**Finding the biaxial strain in the (0001) plane that gives B6P (R-3m) a chosen minimum direct gap**

Here the task is to find the biaxial strain in the (0001) plane that brings the minimum direct gap of B6P (R-3m) to 3.393 eV, with a tolerance of 0.008 eV. The runs are done with HSE06@PBE in GPAW. For the structures I relied on a prior relaxation with PBEsol, a separate method from the one behind these numbers. For this question I work with the settings -1.2, 0, +1.2 and +2.4 % only, because those are the ones at which a run can be done.

At 0 % I obtain 3.472 eV. So far the result is too high, but one point alone does not show the direction. At +1.2 % I obtain 3.416 eV. The last step went the right way but not far enough, so I go on to +2.4 %. This gives 3.376 eV. The target 3.393 eV lies between the results for +1.2 % and +2.4 %, which are neighbouring settings, but neither is close enough. The nearer of the two is +2.4 %, with 3.376 eV. A straight line between them would reach the target at about +1.9 %.